This search targets a formation energy of -0.548 eV/atom (within 0.040 eV/atom) among 14 crystals of space group I-4m2 that contain sulfur. I calculate candidates one by one with PBE in Quantum ESPRESSO. The following table lists the mean atomic mass of all candidates, which is known beforehand.

| candidate | mean atomic mass (u) |
|---|---|
| W4CS | 129.9 |
| TiSnS4 | 49.1 |
| Zn4PbS5 | 62.9 |
| GeSb2S4 | 63.5 |
| Cd5Te2S3 | 91.3 |
| Cd5Te2SeS2 | 96.0 |
| Zn2CdS3 | 56.6 |
| Hg5Te2S3 | 135.4 |
| Mg5TeSe2S2 | 47.1 |
| Zn4CdS5 | 53.4 |
| Zn4SnS5 | 54.1 |
| Mg5Se3S2 | 42.3 |
| Pb5Te2S3 | 138.7 |
| Hg5Se3S2 | 130.4 |

For crystals of space group I-4m2 that contain sulfur, earlier results indicate that the formation energy is mostly higher where the mean atomic mass is higher. This guides my choice.

The first candidate is Mg5Se3S2, for which I obtain -1.315 eV/atom.

With the result below the target, I move to Cd5Te2SeS2, whose mean atomic mass of 96.0 u is higher. The calculation gives -0.548 eV/atom.

I therefore take this crystal as the one I was looking for, since its result meets the target within the tolerance. In total I made two runs.